We sought the pressure at which the density of Zr3HfO8 (Pmmm) reaches 7.629 g/cm³, within 0.010 g/cm³, using PET-MAD-S 1.6 calculations in UPET 0.3.1. Only the settings 0, 3, 6 and 9 GPa are accessible in the present set of runs.

A first calculation at 0 GPa results in 7.371 g/cm³. At this stage the result was too low. It is known that pressure raises the density, so 6 GPa was chosen next, giving 7.542 g/cm³. At 9 GPa, the setting closest to the linear estimate of 9.1 GPa, the result is 7.622 g/cm³. This lies within the tolerance, and the search for 7.629 g/cm³ ended after three runs.